For NbN (I4_1md), runs with PET-OMAD-S in UPET search for the biaxial strain in the (001) plane that brings the density to 8.40 g/cm³, within 0.01 g/cm³. Runs are possible only at -2.25, -1.5, -0.75 and 0 %.

Starting at 0 % yields 8.31 g/cm³.

The value so far is too low. Since stretching a crystal usually lowers its density, the next run moves to -0.75 %, which gives 8.40 g/cm³.

This falls within the tolerance, so the search for 8.40 g/cm³ ends with two runs.